## Search among crystals of three elements for a set elastic constant C33

This entry records a search among 9 crystals of three elements for one with an elastic constant C33 of 100.4 GPa, within 3.0 GPa. Candidates are calculated one after another with optB88-vdW, using CP2K.

The volume per atom of each candidate, known from earlier calculations, is listed below.

| candidate | structure | volume per atom (Å³) |
|---|---|---|
| BaIBr | P3m1 | 45.709 |
| Ti3Se5S | P3m1 | 21.956 |
| KCuF2 | P4/mmm | 15.396 |
| KLaTe2 | R-3m | 38.950 |
| LaTlSe2 | R-3m | 32.688 |
| MoTeSe | P6_3mc | 24.332 |
| GaInSe2 | P-6m2 | 28.290 |
| KZnBi | P4/nmm | 31.764 |
| Al2PN | P3m1 | 15.262 |

For crystals of three elements, previous results suggest that the elastic constant C33 is mostly lower when the volume per atom is larger, and the candidates are chosen with this in mind. The first calculation, for KZnBi, gives an elastic constant C33 of 32.1 GPa. As the result is too low, the search moves to a smaller volume per atom, choosing Ti3Se5S (21.956 Å³). This gives 37.6 GPa. Too low, so Al2PN is chosen next for its smaller volume per atom of 15.262 Å³. Its result is 256.4 GPa. Since this lies above the target, the next candidate is KCuF2, with a larger volume per atom of 15.396 Å³. It gives 100.5 GPa. With 100.5 GPa, KCuF2 meets the target of 100.4 GPa. This required four runs in all.